## A step-by-step screen of crystals of space group P3m1 for a wanted transverse speed of sound

Our question is which of 11 crystals of space group P3m1 has a transverse speed of sound of 3.0 km/s, allowing a tolerance of 0.1 km/s. We calculate the transverse speed of sound with PBEsol in VASP, one candidate after another.

Earlier calculations have already provided the mean nearest-neighbour distance for every candidate, as shown in the table below.

```
candidate,mean nearest-neighbour distance (Å)
Ga2InAsP2,2.4129
BaTiS3,2.5615
Ga3InAsP3,2.3941
TiCuAg,2.6807
Si11Ge,2.3552
SrGaSnH,2.1726
Mg2Zn2SeS3,2.3756
Ti2NbCN2,2.1254
LaYTe3,3.1166
In3SbPN,2.3977
CdHgS2,2.5344
```

For crystals of space group P3m1, earlier results suggest that a larger mean nearest-neighbour distance usually goes together with a lower transverse speed of sound. This gives us a useful hint about which candidate to try next.

The first candidate is LaYTe3, and the calculation gives a transverse speed of sound of 1.3 km/s. This is too low, so we next try a crystal with a smaller mean nearest-neighbour distance: TiCuAg, whose mean nearest-neighbour distance is 2.6807 Å. It gives 1.9 km/s. Since the result is too low, the next candidate should have a smaller mean nearest-neighbour distance. Ga2InAsP2, at 2.4129 Å, gives 2.9 km/s. That is close enough to 3.0 km/s, which makes this crystal the one we wanted. We needed three runs to find it.